### Adjusting the share of Si replaced by Pb until Si3Sn (R3m) has the wanted lattice parameter c

The task is to find the share of Si replaced by Pb at which Si3Sn (R3m) has a lattice parameter c of 8.96 Å, within 0.09 Å. I use SevenNet-l3i5 calculations in SevenNet for it. I can run the calculations at 0, 16.7, 50 and 100 % and at no other settings.

The first run, at 0 %, gives 7.16 Å. A value below the target came from the very first run, which used an extreme setting. Only the settings on the opposite side are left, and 16.7 % is tried next, giving 7.38 Å. The last step goes the right way but not far enough, so I move on to 50 %. It gives 8.03 Å. From the last two runs, a linear estimate gives about 98 %. The nearest available setting is 100 %, and there I get 8.94 Å. This meets the target 8.96 Å within the tolerance, so no further runs are needed.